This search looks for the share of Pb replaced by Ba that gives Zr2TiPb3O9 (P3m1) a band gap of 2.55 eV. The tolerance is 0.02 eV. Each run uses PBE in GPAW 26.7.0. Only 0, 33.3, 66.7 and 100 % can be used. Other settings are not available for runs.

At 0 %, the first calculation gives 2.84 eV. Run one sat at the edge of the available settings. It came out too high. The remaining candidates all lie on one side. Next is 33.3 %. Its value is 2.60 eV. The target is still ahead in the same direction. The next setting is 100 %. It yields 2.48 eV. The last two runs suggest, on a straight line, a setting of about 61 %. The nearest available one is 66.7 %. At 66.7 %, the value is 2.55 eV. This is within the tolerance. The search ends.